Which of these 10 crystals of three elements has a band gap of 2.1 eV, within 0.2 eV? The band gap is calculated with r2SCAN in the unnamed code, one candidate at a time.

Here are the candidates together with their mean nearest-neighbour distance, as found in earlier calculations.

```
candidate         mean nearest-neighbour distance (Å)
MnZn6O8 (Fm-3m)                                2.0218
Si5Ge5Pb2 (P3m1)                               2.4328
CoNi2B3 (Cmcm)                                 1.9262
SnSiO4 (C2/m)                                  1.6894
ZrCdO3 (R-3)                                   2.0876
Zn6TeSe5 (P3m1)                                2.4682
ZrNbV4 (Cm)                                    2.6469
Sc4InN5 (I4/m)                                 2.2079
ScCuGe (P-62m)                                 2.6002
LaScO3 (Pnma)                                  2.1567
```

Earlier results for crystals of three elements show that those with a larger mean nearest-neighbour distance mostly have a smaller band gap, which helps guide the choice.

Starting with Sc4InN5, the calculation gives 1.3 eV.

The value falls short, so the search turns to MnZn6O8, whose mean nearest-neighbour distance is smaller at 2.0218 Å. Its result is 2.1 eV.

The result falls within the tolerance, so this crystal is the answer and no more candidates need checking.